Strain along [010] under uniaxial stress needed for a chosen transverse strain in B8PN7 (Pm)

The transverse strain of B8PN7 (Pm) should come to −0.184 %, give or take 0.020 %. We vary the strain along [010] under uniaxial stress and compute the transverse strain with PBEsol in VASP 6.6.1. We can only run the calculations at -1.6, -0.8, +0.8 and +1.6 %.

A first calculation at −1.6 % returns 0.208 %. So far the result is too high. We know that a crystal that is stretched in one direction usually shrinks across it. This points to −0.8 %, which gives 0.100 %. The linear estimate is about +1.30 %. We use +1.6 %, the nearest setting, and obtain −0.196 %. This lies within the tolerance of the target. The search took three runs.